Target: a strain normal to the plane of 0.73 % for LiC (Immm), tolerance 0.06 %. Variable: biaxial strain in the (001) plane. Calculations: PBE in the unnamed plane-wave code. Runs are available only at the following settings: -2, -1, +1 and +2 %.

A first calculation at −1 % returns 0.34 %. A crystal that is stretched in a plane usually gets thinner across it. With the value too low, this points to −2 % as the next setting. Result: 0.70 %. The target of 0.73 % is met within tolerance, and the search stops here.